# A target ionisation energy among films that contain silicon

The task is to find, among 13 films that contain silicon, one whose ionisation energy is 4.91 eV, within 0.09 eV. Candidates are calculated one after another with PBEsol in VASP.

Earlier calculations give the following values of band gap for the candidates:

```
candidate      crystal structure                    film  band gap (eV)
ZrSiC2(11-20)                R3m                   9.9 Å          0.776
LiSi2N3(110)              Cmc2_1                   9.2 Å          3.654
SiGeSn(100)                 Imm2         8.3 Å, H-capped          0.687
SiGe5(010)                  Imm2        18.0 Å, H-capped          0.524
SiGe3(10-11)                R-3m         3.4 Å, H-capped          2.025
Si4PN3O2(110)                  –   9 Å, P at the surface          1.910
SiGe2Sn(110)               I-42d         4.1 Å, H-capped          1.826
Si5Sn(11-20)                P3m1         4.0 Å, H-capped          1.985
CaMgSi(010)                    –  9 Å, Mg at the surface          0.298
SiGe3Sn2(100)               Imm2         4.2 Å, H-capped          1.085
SiC(10-10)                P6_3mc        10.7 Å, H-capped          2.448
SiGeO4(010)               P2_1/c                   8.6 Å          2.964
Si3GeSn2(100)              I-4m2         6.2 Å, H-capped          0.958
```

For films that contain silicon, earlier results show that the ionisation energy is mostly higher where the band gap is larger. We let this guide the search.

Candidate one: SiGeSn(100). Result: 4.43 eV. That's too low, so next is a crystal with a larger band gap: SiGe3Sn2(100), at 1.085 eV. It gives 4.78 eV. Because the result is too low, SiGe2Sn(110) is calculated next. Its band gap of 1.826 eV is larger, and it yields 4.93 eV. That matches the target within the tolerance. This crystal is the one we were looking for.